Searching sheets that contain chlorine for a wanted electron affinity

The goal is an electron affinity of 4.263 eV, within 0.080 eV. The candidates are 12 sheets that contain chlorine. We calculate them one after the other with LDA, using VASP. The table below shows the band gap for each candidate. These values come from earlier calculations.

```
candidate,form,band gap (eV)
Cd2Br3Cl,single layer,3.3
ZnCl2,single layer,4.6
MgCl2,single layer,6.0
CrClO,single layer,0.4
NiCl2,single layer,0.6
Cd2I3Cl,single layer,2.1
ZrHfN2Cl2,single layer,2.1
ZnCd3Cl8,single layer,4.0
Cd2I2BrCl,single layer,2.3
HgCl2,single layer,2.4
CrCl3,single layer,1.4
CdCl2,"turned 180°, Cl over Cd",3.7
```

This rule holds for sheets that contain chlorine in earlier results: if the band gap is larger, the electron affinity is mostly smaller. It guides the search.

The search begins with HgCl2, which gives 5.268 eV. The value is above the target. So the next crystal should have a larger band gap. ZnCd3Cl8 has 4.0 eV, and it gives 3.875 eV. We draw a straight line through the last two results. It points to a band gap of about 3.6 eV. The closest remaining crystal is CdCl2 (3.7 eV). Its result is 4.311 eV. This value is close enough to 4.263 eV. We have found our crystal.